The biaxial strain in the (0001) plane is varied until the density of GaAlN2 (P3m1) comes to 4.81 g/cm³, within 0.01 g/cm³. The runs use PET-OMAD-S in UPET. The search is limited to the settings -2.4, -1.6, -0.8 and 0 %, since runs are possible there and nowhere else.

At -2.4 %, the first value is 4.91 g/cm³.
The current result is too high, and stretching a crystal usually lowers its density. The search therefore continues with -1.6 %, which gives 4.85 g/cm³.
A straight line through the last two points crosses the target at about -1.07 %. Of the available settings, -0.8 % is nearest. It gives 4.79 g/cm³.
The target of 4.81 g/cm³ lies between the results for -1.6 % and -0.8 %, which are neighbouring settings. Neither result is within the tolerance. The closer one is -0.8 %, with 4.79 g/cm³. A straight line between the two results reaches the target at about -1.07 %.